Among 14 crystals of three elements, is there one whose band gap comes to 2.54 eV, within 0.20 eV? The band gap of each candidate is worked out in turn, using HSE06 in VASP 6.6.1. The structures used here come from an earlier relaxation with PBEsol, a different method from the one used for the values. What we do know beforehand is the mean atomic mass of every candidate, as follows.

```
candidate          mean atomic mass (u)
SrSb2O6 (P-31m)                    47.5
La2Br3Cl3 (Pm)                     78.0
Hf3TiN4 (P4/mmm)                   79.9
SnPb6S7 (R-3)                     113.3
GaAgTe2 (I-42d)                   108.2
NaFeO2 (P4_12_12)                  27.7
HfPtSi (Pnma)                     133.9
Si7GeSn4 (Cm)                      62.0
MgCdSe2 (P3m1)                     73.7
CaSnS2 (R-3m)                      55.7
Cd4As2S (P3m1)                     90.2
WSb2O6 (Aea2)                      58.2
LaTaO4 (P2/c)                      64.0
Sc2GeS4 (I-4m2)                    41.5
```

Looking at earlier results for crystals of three elements, a higher mean atomic mass generally comes with a smaller band gap. This trend, limited to crystals of three elements, shapes the search. The first candidate is GaAgTe2, with a band gap of 1.13 eV. Too low, so we turn to a lower mean atomic mass, choosing Cd4As2S (90.2 u), which gives 0.00 eV. Cd4As2S goes the wrong way, which shows that the mean atomic mass alone does not decide the outcome. The search continues. To bring the value up, the next choice has a lower mean atomic mass: SrSb2O6, at 47.5 u, giving 4.67 eV. Joining the last two results with a straight line gives a mean atomic mass of about 67.0 u for the target, and among the remaining crystals LaTaO4 (64.0 u) lies nearest. Its result is 5.50 eV. The result for LaTaO4 moved away from the target, against the rule of thumb, so the mean atomic mass is not all that counts. The search goes on. To bring the value down, the next choice has a higher mean atomic mass: Hf3TiN4, at 79.9 u, giving 0.00 eV. From the last two results, the linear estimate is a mean atomic mass of about 72.6 u. MgCdSe2 comes nearest among those not yet tried, with 73.7 u, and gives 2.41 eV. That settles it: this is the crystal that meets the target of 2.54 eV.